We want to find, among 14 crystals of two elements, one with an elastic constant C44 of 38.51 GPa give or take 7.00 GPa. Each candidate is calculated in turn using the unnamed code with HSE06. Here is the volume per atom for each candidate, as found in earlier calculations.

| candidate | structure | volume per atom (Å³) |
|---|---|---|
| Cd2Si | antifluorite | 22.278 |
| K2O | antifluorite | 21.803 |
| Al2Co | antifluorite | 14.559 |
| ScCo | CsCl type | 14.870 |
| Cu2Ir | CdI2 type | 12.826 |
| Be2C | antifluorite | 6.654 |
| TaC | rock salt | 11.006 |
| Nb2Ru | I4/mmm | 16.314 |
| TiRh7 | Fm-3m | 13.602 |
| La2Se3 | P-3m1 | 30.241 |
| Au4W | I4/m | 16.925 |
| Ni4W | I4/m | 11.295 |
| TiPd7 | Fm-3m | 14.849 |
| Ta2Ni | I4/mcm | 15.447 |

The search draws on a trend seen in earlier results for crystals of two elements: a larger volume per atom mostly comes with a lower elastic constant C44.

To begin, we calculate TiPd7 and obtain 102.78 GPa. We need to come down, so we try Cd2Si, whose volume per atom of 22.278 Å³ is larger. The calculation gives 25.74 GPa. A straight line through the last two results puts the target at a volume per atom of about 21.047 Å³. Of the candidates left, K2O comes nearest with 21.803 Å³, and it gives 8.78 GPa. With K2O, the result moved away from the target. The volume per atom is a useful guide here, but not a complete one. We need to go up, so we try Au4W, whose volume per atom of 16.925 Å³ is smaller. The calculation gives 34.03 GPa. That matches 38.51 GPa within the tolerance, so this crystal is the one, found after four runs.